# Pressure as a means of setting the lattice parameter a of Si5Sn2C (Cmm2)

The aim here is to find the pressure for which Si5Sn2C (Cmm2) has a lattice parameter a of 7.5414 Å, within 0.0050 Å, using r2SCAN calculations in VASP 6.6.1. Runs are limited to 0, 1, 2, 3 and 4 GPa, and no intermediate settings are available.

The initial calculation at 1 GPa yields 7.5898 Å.

So far the value is too high. It is known that pressure usually shortens the lattice parameters. The search therefore moves to 3 GPa, which gives 7.5403 Å.

The target value is thus reached within the tolerance, and the search ends at this point.

Interpolated between the calculated points, 7.5414 Å is reached at about 2.96 GPa.